### Finding the pressure that gives Na2HgO2 (I4/mmm) a chosen isotopically pure lattice thermal conductivity at 300 K

Target: an isotopically pure lattice thermal conductivity at 300 K of 11.9 W/(m K) ± 0.4 W/(m K) for Na2HgO2 (I4/mmm). Setting varied: pressure. Method: PET-OMAD-S, run in UPET. The accessible settings are limited to 0, 2.5, 5 and 7.5 GPa.

The first run, at 0 GPa, gives 4.5 W/(m K). With the first run at the edge of the range already too low, the remaining candidates all lie on one side. The next is 2.5 GPa, with 6.8 W/(m K). By a straight line through the last two points, the target lies at about 8.0 GPa. 7.5 GPa is nearest and gives 12.1 W/(m K). This lies within the tolerance of the target, so no further run is needed. Total: three runs.